This section concerns the biaxial strain in the (001) plane needed for the band gap of HfSn3O8 (Cmmm) to reach 1.725 eV, within a tolerance of 0.007 eV. I ran PBE calculations in VASP at successive settings. Calculations can be carried out only at the following settings: -1.5, -1, -0.5 and 0 %.

I started the search at 0 %, which gave 1.623 eV. My first run, at an end of the range of settings, fell short of the target. With every remaining setting on one side of it, I continued with -0.5 % and obtained 1.671 eV. A linear estimate from the last two runs places the target near -1.06 %. I therefore ran at -1 %, the closest setting available, and obtained 1.720 eV. The result agrees with the target within the tolerance, and the search was complete after three runs.